**Adjusting strain along [0001] under uniaxial stress to reach a specified minimum direct gap in GaAl3N4 (P3m1)**

For GaAl3N4 (P3m1), the strain along [0001] under uniaxial stress is varied until the minimum direct gap comes to 3.256 eV, within 0.010 eV. The calculations use WC in SIESTA 5.4.2. Only the settings -1.6, -0.8, 0, +0.8 and +1.6 % are available for runs.

The first run, at 0 %, gives 3.337 eV.

The value is too high, and a single point gives no direction. A second run at +1.6 % gives 3.166 eV.

From the last two runs, a linear estimate gives roughly +0.76 %. The closest setting that can be used is +0.8 %. It yields 3.254 eV.

This is within the tolerance, and the search ends after three runs.